Which of 10 crystals that contain tin has a minimum direct gap of 1.833 eV, within 0.090 eV? Candidates are calculated one by one with LAK in VASP. All crystals were relaxed with r2SCAN first. Candidates with their known mean atomic mass:

<table>
<tr><th>candidate</th><th>mean atomic mass (u)</th></tr>
<tr><td>ZnSnN2 (P2_1/c)</td><td>53</td></tr>
<tr><td>SiGeSn2 (P-4m2)</td><td>85</td></tr>
<tr><td>Ba4CaSn5O15 (P4/mmm)</td><td>57</td></tr>
<tr><td>K2SnF6 (P-3m1)</td><td>35</td></tr>
<tr><td>SnPbTe2 (P4/mmm)</td><td>145</td></tr>
<tr><td>HfSn3O8 (Pmmm)</td><td>55</td></tr>
<tr><td>Mg2GeSnSe6 (R3)</td><td>71</td></tr>
<tr><td>CdGe2SnO7 (C2)</td><td>44</td></tr>
<tr><td>Sn3N4 (P6_3/m)</td><td>59</td></tr>
<tr><td>SnP2H5CI3 (Amm2)</td><td>48</td></tr>
</table>

The choice rests on earlier results for crystals that contain tin. There, the minimum direct gap is mostly smaller where the mean atomic mass is higher.

1. To begin, Ba4CaSn5O15 was calculated. It gives 2.824 eV.
2. Too high. A crystal with a higher mean atomic mass comes next: Mg2GeSnSe6, at 71 u. It gives 0.830 eV.
3. A straight line through the last two results puts the target at a mean atomic mass of about 64 u. Closest among those left is Sn3N4 (59 u), which gives 0.851 eV.

The search ends without a match. Judging by the results so far and the rule behind the search, the wanted crystal should have a mean atomic mass between 57 u and 59 u. None of the untried candidates falls in that range. The closest result was that of Sn3N4, at 0.851 eV.